This section identifies which of 11 crystals that contain calcium has a mean nearest-neighbour distance of 2.840 Å, within 0.050 Å. The mean nearest-neighbour distance is calculated for one candidate at a time with SevenNet-l3i5 in SevenNet.

Already known for all candidates is the mean atomic mass, shown in the table below.

```
candidate                  mean atomic mass (u)
CaMg2N2 (P-3m1)                              23
SrCaHf2O6 (P4/mmm)                           58
CaAgGe (P-62m)                               74
CaPd (CsCl type)                             73
Ca3As2O8 (R-3m)                              31
SrCaHfSnO6 (F-43m)                           52
CaCdS2O8 (Amm2)                              29
CaZrO3 (cubic perovskite)                    36
CaMn2Sb2 (P-3m1)                             79
CaCO3 (R-3c)                                 20
CaLaRu2O6 (Fm-3m)                            48
```

Among crystals that contain calcium, a higher mean atomic mass has in earlier results mostly gone together with a larger mean nearest-neighbour distance, and the selection follows this relation. The first candidate is CaLaRu2O6, with a mean nearest-neighbour distance of 2.145 Å. The value lies below the target. The search therefore moves to CaAgGe, with a higher mean atomic mass of 74 u, and obtains 2.852 Å. This crystal thus meets the target of 2.840 Å within the tolerance and ends the search after two runs.